In this protocol the thickness of a film with (110) faces is varied until the minimum direct gap of Cs2PbCl6 (Fm-3m), calculated with PBE in Quantum ESPRESSO 7.5, matches 1.78 eV within 0.02 eV. Within the present set of calculations, the setting can take only the values 3.8, 7.6, 11.5 and 15.3 Å, and values in between are not accessible.

The first run, at 15.3 Å, gives 1.43 eV. The extreme setting used in the first run produced a value that was too low, which leaves only one side of the range open. The run with 7.6 Å follows and gives 1.63 eV. The last step went in the right direction but not far enough, so we continue further to 3.8 Å, which gives 1.77 eV. Since this falls inside the tolerance, the search ends, after three runs in total.